Among 11 films that contain zirconium, we seek a crystal whose work function equals 4.059 eV to within 0.080 eV. Candidates are calculated one after the other with r2SCAN, using VASP.

From earlier calculations, the mean nearest-neighbour distance of the candidates is as follows.

| candidate | crystal structure | film | mean nearest-neighbour distance (Å) |
|---|---|---|---|
| Zr2Hf3N5(010) | Immm | 4.5 Å | 2.212 |
| ZrAlNi(10-10) | P-62m | 11.8 Å | 2.537 |
| ZrNi(010) | Cmcm | 9.9 Å | 2.623 |
| ZrTiN2(110) | P4/mmm | 11.0 Å | 2.165 |
| ZrAg(110) | P4/nmm | 4.9 Å | 2.843 |
| ZrHfN2(11-20) | P-6m2 | 7.9 Å | 2.156 |
| ZrTiSi2Ge2(100) | C2 | 4.4 Å | 2.500 |
| Zr2HfN3(010) | Immm | 9.1 Å | 2.205 |
| ZrHf5N6(100) | C2/m | 20.3 Å | 2.214 |
| Zr2Ir(101) | I4/mcm | 8.5 Å | 2.664 |
| ZrHfSi2(110) | P4/mmm | 5.3 Å | 2.704 |

In earlier results for films that contain zirconium, the mean nearest-neighbour distance and the work function mostly rise together, a larger mean nearest-neighbour distance corresponding to a larger work function. This trend directs the search. The search begins with Zr2Hf3N5(010). Its work function is 2.717 eV. Being below the target, the result points to a crystal with a larger mean nearest-neighbour distance. For ZrNi(010), with 2.623 Å, the calculation gives 3.690 eV. The last two results, connected by a straight line, point to a mean nearest-neighbour distance of about 2.779 Å. The next candidate is therefore ZrAg(110), whose mean nearest-neighbour distance of 2.843 Å is closest. Its result is 3.997 eV. With this result the search among the crystals is complete, after three runs.